This section determines the share of As replaced by Sb at which Al6As5P (Pm) has a lattice parameter a of 6.97 Å, within 0.03 Å, using PET-OMat-S in UPET. Runs are restricted to 0, 40, 60, 80 and 100 %, and no intermediate settings can be computed.

With the first setting, 40 %, the value is 7.18 Å. Too high so far. A single run cannot show the direction, so the next run is at 60 %, which gives 7.29 Å.

The last two runs, joined by a straight line, point to about 2 %. Taking the nearest setting, 0 %, gives 6.97 Å. The target of 6.97 Å is met within the tolerance, and no further runs are needed.